Finding the strain along [11-20] under uniaxial stress at which SiC (P3m1) reaches a target minimum optical phonon frequency

The target for SiC (P3m1) is a minimum optical phonon frequency of 174.20 cm⁻¹, within 0.50 cm⁻¹. The setting to find is the strain along [11-20] under uniaxial stress, and non-SCC DFTB calculations in DFTB+ 25.1 are used for it. Only a fixed set of settings can be run here: -3, -1.5, 0, +1.5 and +3 %.

At 0 %, the result is 172.80 cm⁻¹. That is too low. One run alone does not tell which way to go, so the next is at +3 %. It gives 163.37 cm⁻¹. That step made things worse. Going the other way, to -1.5 %, gives 174.09 cm⁻¹. Good enough. The search is finished.